The aim is to locate the strain along [1-100] under uniaxial stress for which TaNbMo3 (R3m) has a mean nearest-neighbour distance of 2.751 Å, accurate to 0.002 Å, and UPET calculations at the PET-OMat-S level serve this purpose. It should be kept in mind that the available settings are limited to 0, +1.2, +2.4 and +3.6 %.

The opening run is made at 0 % and returns 2.754 Å. A value that is too high at the very end of the range leaves only the settings on one side to be tried, and the search accordingly moved to +2.4 %, where the result was 2.737 Å. Because the target falls between what was found at 0 % and at +2.4 %, the search continues at +1.2 %, between the two, and obtains 2.746 Å. The search thus closed without success. Between the adjacent settings 0 % and +1.2 % the result passes through the target of 2.751 Å, yet neither of them lies within the tolerance. The nearer is 0 %, which gives 2.754 Å, and linear interpolation between the two results points to a setting of about +0.5 %.